# Looking among crystals that contain hafnium for a set mean nearest-neighbour distance

One at a time, 14 crystals that contain hafnium are calculated with r2SCAN in VASP until one has a mean nearest-neighbour distance of 1.98 Å, within 0.03 Å. The mean atomic mass of each candidate is already known and is listed below.

```
candidate             mean atomic mass (u)
HfNi4AsP (Cmmm)                         74
BaHfN2 (R3m)                            86
LiHf2BiO6 (Fm-3m)                       67
BaSrHf2O6 (Cmcm)                        68
Hf2Ga (I4/mcm)                         142
HfFe3 (R-3m)                            87
Hf3Ti5Si8 (Pmm2)                        62
Hf3Ti2Ga3 (P6_3/mcm)                   105
Hf3Si3N8 (Imm2)                         52
HfCu2 (I4/mmm)                         102
HfTi2MoC4 (C2/m)                        52
HfCuSn (P6_3mc)                        120
Zr2HfTiO8 (I-4)                         45
HfNb2V2N5 (R3m)                         54
```

Earlier results suggest a rule for crystals that contain hafnium. Those with a higher mean atomic mass mostly show a larger mean nearest-neighbour distance, and the next candidate is picked accordingly. Starting with LiHf2BiO6, the result is 2.20 Å. Too high. The next candidate should have a lower mean atomic mass, so Zr2HfTiO8 (45 u) is tried. It gives 1.97 Å. The crystal matches the target of 1.98 Å, so no further crystals need checking.